Searching among crystals of space group C2/m that contain tungsten for a crystal with a chosen shear modulus

Using LAMMPS with EAM, the workflow calculates the shear modulus of 10 crystals of space group C2/m that contain tungsten one by one until it finds a value of 199.2 GPa, within 1.0 GPa. Each candidate's volume per atom has been calculated before, and the table below summarizes these results.

<table>
<tr><th>candidate</th><th>volume per atom (Å³)</th></tr>
<tr><td>W3Mo4</td><td>15.828</td></tr>
<tr><td>Re2W5</td><td>14.983</td></tr>
<tr><td>Ta2W3</td><td>16.599</td></tr>
<tr><td>TiW4</td><td>16.248</td></tr>
<tr><td>Ta3W4</td><td>16.641</td></tr>
<tr><td>TaW2Mo2</td><td>16.171</td></tr>
<tr><td>TaW2Mo</td><td>16.265</td></tr>
<tr><td>W5Mo2</td><td>15.879</td></tr>
<tr><td>W4Mo3</td><td>15.870</td></tr>
<tr><td>TiW6</td><td>16.126</td></tr>
</table>

Earlier results for crystals of space group C2/m that contain tungsten indicate that a larger volume per atom mostly goes with a lower shear modulus, and the workflow uses this to choose among the candidates.

The first calculation, for W3Mo4, yields 137.1 GPa. Since the result lies below the target, a crystal with a smaller volume per atom is taken next: Re2W5, at 14.983 Å³, which gives 199.1 GPa. With this value the crystal meets the requirement, and no further candidates need to be calculated.